At which biaxial strain in the (11-20) plane does the volume per atom of Sn (P6_3/mmc) come to 34.716 Å³, within 0.090 Å³? Calculations with PBEsol in SIESTA answer the question. Runs exist only at the following settings: -3, -2, -1 and 0 %.

Starting at -3 %, the calculation gives 34.070 Å³.

So far the result is too low. Because stretching a crystal usually gives it more volume, the next run uses -2 % and obtains 34.475 Å³.

A straight line through the last two runs reaches the target at about -1.4 %. The nearest available setting is -1 %, which gives 34.919 Å³.

The search ends without a match. The target of 34.716 Å³ lies between the results for the neighbouring settings -2 % and -1 %, yet both miss the tolerance. Of the two, -1 % comes closest with 34.919 Å³. Linear interpolation puts the target at roughly -1.5 %.